### Zn2SeS (Cm): choosing the thickness of a film with (010) faces to obtain a given minimum direct gap

For Zn2SeS (Cm), the aim is a minimum direct gap of 4.8 eV, within 0.1 eV, and the quantity to be varied is the thickness of a film with (010) faces. The calculations were carried out at the PBE0@PBE level in GPAW 26.7.0. The crystal structures had previously been relaxed with PBEsol. Calculations are, however, available only at 3.9, 5.8, 7.8 and 9.7 Å, so the answer must be drawn from these settings alone.

At 5.8 Å, the calculation yields 4.3 eV.

This is too low, and a single run does not show in which direction to proceed, so a second run is made at 9.7 Å. It gives 4.1 eV.

The change moved the value away from the target, and 3.9 Å, on the opposite side, is tried next. This yields 4.8 eV.

This falls within the tolerance, and the search concludes after three runs.